Screening crystals of space group P-6m2 that contain molybdenum by density

This search goes through 9 crystals of space group P-6m2 that contain molybdenum, calculating one density at a time with MACE-MPA-0 in MACE, until one comes within 0.2 g/cm³ of 11.5 g/cm³. Before the search begins, the mean atomic mass is known for every candidate. The table lists these values.

<table>
<tr><th>candidate</th><th>mean atomic mass (u)</th></tr>
<tr><td>TaCo6Mo</td><td>79</td></tr>
<tr><td>Zr3MoN4</td><td>53</td></tr>
<tr><td>Ru3Mo</td><td>100</td></tr>
<tr><td>MnMo3P4</td><td>58</td></tr>
<tr><td>TaMo3N4</td><td>66</td></tr>
<tr><td>AlGaMo4C2</td><td>63</td></tr>
<tr><td>Co4WMo3</td><td>88</td></tr>
<tr><td>Ni6WMo</td><td>79</td></tr>
<tr><td>W2Mo3N5</td><td>73</td></tr>
</table>

For crystals of space group P-6m2 that contain molybdenum, a higher mean atomic mass has mostly gone together with a higher density in earlier results, and this helps us decide which candidate to try.

For Zr3MoN4, the first candidate, the calculated density is 7.5 g/cm³. That is too low. Moving to a higher mean atomic mass, we take Co4WMo3, whose mean atomic mass is 88 u. Its result is 11.1 g/cm³. The value lies below the target. We therefore choose a crystal with a higher mean atomic mass, namely Ru3Mo (100 u), which gives 11.6 g/cm³. This result meets the tolerance, so this crystal is the one we wanted.